At which biaxial strain in the (001) plane does the band gap of MgO (rock salt) reach 4.42 eV, within 0.03 eV? Calculations with PBEsol in FLEUR can answer this. Runs were possible at a fixed set of settings only. These were -2.4, -1.2, 0, +1.2 and +2.4 %.

We start at -2.4 %. The result is 4.86 eV. With 0 %, the value is 4.60 eV. This setting comes next because the first run, at one end of the range, gave a value that was too high. Only one side was left to try. A linear estimate from the last two results points to about +1.7 %. We run the closest setting, +1.2 %, and get 4.43 eV. That is within the tolerance, and the search ends.